The task is to identify which of 10 point defects in crystals that contain silicon has a substitution energy of 0.6 eV, within 0.1 eV. The substitution energy is calculated with PET-MAD-S 1.6 in UPET 0.3.1, one candidate at a time. Earlier calculations provide the change in volume per atom for every candidate, as given in the following table.

| candidate | crystal structure | defect | change in volume (%) |
|---|---|---|---|
| Si4Ge5Sn | I-4m2 | Al-doped, cell of 30 atoms | 0.65 |
| Ni3IrSi3Ge | Pm | Ga-doped, cell of 32 atoms | 0.49 |
| SiGeSn2 | P3m1 | Ga-doped, cell of 32 atoms | 0.16 |
| NiPdSi | Amm2 | Ge-doped, cell of 27 atoms | 0.70 |
| SiGe3 | Cm | Bi-doped, cell of 36 atoms | 2.30 |
| TiSi2 | P6_222 | Zr-doped, cell of 27 atoms | 2.41 |
| SnGeSiC | R3m | Bi-doped, cell of 32 atoms | 2.95 |
| SiSn | Ama2 | Ge-doped, cell of 32 atoms | 0.34 |
| Si4GeC3 | P-43m | Ga-doped, cell of 64 atoms | 0.46 |
| Si8Ge3Sn | P3m1 | Sb-doped, cell of 36 atoms | 1.77 |

For point defects in crystals that contain silicon, earlier results indicate that the substitution energy is mostly higher where the change in volume per atom is larger. This trend is used to choose the next candidate.

1. The first calculation, for Ge-doped NiPdSi, gives 0.8 eV.
2. This is too high, so a crystal with a smaller change in volume per atom is taken next. The choice is Ga-doped Si4GeC3, with a change in volume per atom of 0.46 %, and it gives 0.5 eV.

Accordingly, this is the crystal sought, and the search is concluded.